The question addressed here is what biaxial strain in its plane gives PtSe2 (single layer) a minimum direct gap of 1.524 eV, within 0.008 eV. It is answered by a sequence of PBE calculations in FLEUR. The structural parameters on which these values rest were obtained in an earlier relaxation with PBEsol. Calculations are available only at the following settings: -0.75, 0, +0.75 and +1.5 %.

Starting at −0.75 %, the value obtained is 1.607 eV. At the extreme setting used first, the value was too high. This leaves only the settings on one side to be tried. The run at 0 % gives 1.599 eV. The last step moved the value in the right direction but not far enough, so the next run is made further on, at +1.5 %. It gives 1.447 eV. A linear estimate based on the last two results places the target near +0.74 %. The closest setting that can be used is +0.75 %, and it yields 1.527 eV. The deviation from the target is within the tolerance, and the search stops here.